**Searching among crystals of space group R3c for a given Debye temperature**

Which of 14 crystals of space group R3c has a Debye temperature of 489.1 K, within 10.0 K? To answer this, we calculate the Debye temperature of one candidate after another with r2SCAN in the unnamed plane-wave code. Earlier work has established the mean nearest-neighbour distance of all candidates. The values are as follows.

\begin{tabular}{lr}
\hline
candidate & mean nearest-neighbour distance (Å) \\
\hline
NaTaO3 & 2.0276 \\
ScAlO3 & 1.9102 \\
ScGaO3 & 1.9568 \\
MgSiO3 & 1.8036 \\
NaBiO3 & 2.1288 \\
CdTiO3 & 1.9383 \\
ZrCdO3 & 2.0921 \\
AlInO3 & 1.9292 \\
ScInO3 & 2.0770 \\
LiNbO3 & 1.9129 \\
HfCdO3 & 2.0869 \\
LiTaO3 & 1.9358 \\
ZnSnO3 & 2.0023 \\
GaInO3 & 1.9737 \\
\hline
\end{tabular}

Among crystals of space group R3c, a larger mean nearest-neighbour distance has mostly gone together with a lower Debye temperature in earlier results. We use this tendency to choose among the candidates.

For MgSiO3, the first candidate, the Debye temperature is found to be 1016.3 K. The result exceeds the target. We therefore turn to ZrCdO3, whose mean nearest-neighbour distance is larger at 2.0921 Å, and obtain 473.3 K. From a linear estimate based on the last two results, the target should lie at a mean nearest-neighbour distance of about 2.0837 Å. The nearest candidate left is HfCdO3 (2.0869 Å), which gives 429.8 K. The rule of thumb fails for HfCdO3, whose result lies further from the target. Other factors besides the mean nearest-neighbour distance must play a part. We continue the search. As the result is too low, we proceed to NaTaO3, whose mean nearest-neighbour distance of 2.0276 Å is smaller. The calculation gives 490.6 K. The result matches the target of 489.1 K within the tolerance, so this is the crystal we were looking for.